**Exercise: setting the mean nearest-neighbour distance of VIrSi2 (Pmc2_1) by changing the biaxial strain in the (001) plane**

At which biaxial strain in the (001) plane does the mean nearest-neighbour distance of VIrSi2 (Pmc2_1) reach 2.305 Å, within 0.002 Å? We answer this with r2SCAN calculations in VASP. Keep in mind that runs exist for -3, -2, -1 and 0 % only.

At −2 %, the first calculation gives 2.316 Å. So far the value is too high. Since stretching a crystal usually moves its atoms apart, the next run uses −3 %, which gives 2.304 Å. That is close enough to the target of 2.305 Å, and we stop after two runs.